**Selecting one of the crystals of space group R3m that contain nitrogen by its Debye temperature**

Among 11 crystals of space group R3m that contain nitrogen, one is sought whose Debye temperature lies within 10.0 K of 246.7 K. Each candidate is calculated in turn with PET-OMat-S+D3(BJ) in UPET.

For each candidate, the volume per atom is already available from previous calculations, as follows.

| candidate | volume per atom (Å³) |
|---|---|
| YScIn2N4 | 12.7 |
| Ga3In2N5 | 13.2 |
| YScN2 | 16.1 |
| ScInN2 | 15.0 |
| ScAlIn2N4 | 11.2 |
| Sc2GaIn2N5 | 11.5 |
| Y2Sc3In2N7 | 12.5 |
| Y2Sc2InN5 | 12.8 |
| KLaBrN | 24.9 |
| Al2PN | 14.8 |
| Sc2AlIn2N5 | 11.2 |

Earlier results for crystals of space group R3m that contain nitrogen show that those with a larger volume per atom mostly have a lower Debye temperature. This guides the choice of candidates.

Candidate 1: Sc2GaIn2N5. Result: 565.0 K.

The result exceeds the target. The next candidate therefore has a larger volume per atom: KLaBrN (24.9 Å³), which gives 244.1 K.

That identifies the crystal in question, and the search stops here.